Target: a density of 9.017 g/cm³ for ZrHfNb2N4 (Pmmm), within 0.009 g/cm³, reached by adjusting the biaxial strain in the (100) plane. Method: MACE-MPA-0, in MACE 0.3.16. Calculations are available only at the following settings: 0, +0.75, +1.5 and +2.25 %.

At 0 %, the starting point, the calculation gives 9.204 g/cm³.
The value so far is too high. Since stretching a crystal usually lowers its density, the next run moves to +1.5 %, which gives 9.080 g/cm³.
Assuming a straight-line dependence through the last two runs, the target would be met at about +2.26 %. At +2.25 %, the nearest available setting, the result is 9.016 g/cm³.
This value satisfies the tolerance, so the protocol stops at this point.